The task is to find, among 9 crystals that contain nickel, one with a Young's modulus of 199 GPa, to within 5 GPa. Each candidate needs its own MACE-MPA-0 calculation in MACE 0.3.16.

The table below lists the volume per atom of each candidate, taken from earlier calculations.

<table>
<tr><th>candidate</th><th>structure</th><th>volume per atom (Å³)</th></tr>
<tr><td>ScNiPt4</td><td>Cmmm</td><td>16.8</td></tr>
<tr><td>MnFeNi</td><td>I4mm</td><td>11.4</td></tr>
<tr><td>FeNi7</td><td>Fm-3m</td><td>11.0</td></tr>
<tr><td>FeCo2Ni2Ru</td><td>Pc</td><td>11.7</td></tr>
<tr><td>Ti3NiPd2Ge3</td><td>Amm2</td><td>15.2</td></tr>
<tr><td>Zn2NiPt3</td><td>C2/m</td><td>14.2</td></tr>
<tr><td>MnFe7Ni5Pt</td><td>P4mm</td><td>11.8</td></tr>
<tr><td>NiCu2Sn</td><td>Cmcm</td><td>13.8</td></tr>
<tr><td>TiNi2Ge</td><td>Pmmn</td><td>12.7</td></tr>
</table>

We pick candidates with a simple rule that holds for crystals that contain nickel: a larger volume per atom usually comes with a lower Young's modulus.

For TiNi2Ge, the first candidate, you obtain 101 GPa.

Too low, so you choose MnFeNi, whose volume per atom is smaller at 11.4 Å³. The calculation gives 184 GPa.

A linear estimate from the last two results points to a volume per atom near 11.2 Å³. The closest remaining candidate is FeNi7 (11.0 Å³), which yields 250 GPa.

After three runs, the search stops. The results and the search rule put the volume per atom of the wanted crystal between 11.0 Å³ and 11.4 Å³. No untried candidate falls in this window, so the search returns no crystal. Of all results, MnFeNi comes closest, with 184 GPa.